To find which of 11 crystals of space group C2/m has a minimum direct gap within 0.100 eV of 3.019 eV, I calculated the candidates in turn with PBE, using CP2K.

I already had the formation energy of every candidate from previous calculations, listed below.

\begin{tabular}{lr}
\hline
candidate & formation energy (eV/atom) \\
\hline
TaPb2BiS6 & -0.55 \\
Pb5SeS4 & -0.56 \\
TiO2 & -3.05 \\
Sr4NbBiO8 & -2.44 \\
TaPb2SbS6 & -0.50 \\
K2LaScTe4 & -1.38 \\
Lu4PClO4 & -2.87 \\
Mg2ZnO3 & -2.16 \\
Mg4ZrSiO8 & -2.67 \\
LiNbO3 & -2.52 \\
TaPb2AsS6 & -0.46 \\
\hline
\end{tabular}

For crystals of space group C2/m, previous results suggest that a higher formation energy tends to mean a smaller minimum direct gap, and I picked candidates accordingly.

1. First up was LiNbO3, at 3.778 eV.
2. Too high. Next I took Mg2ZnO3, whose formation energy is higher (-2.16 eV/atom), and got 2.961 eV.

That makes this the crystal I was after, matching 3.019 eV closely enough.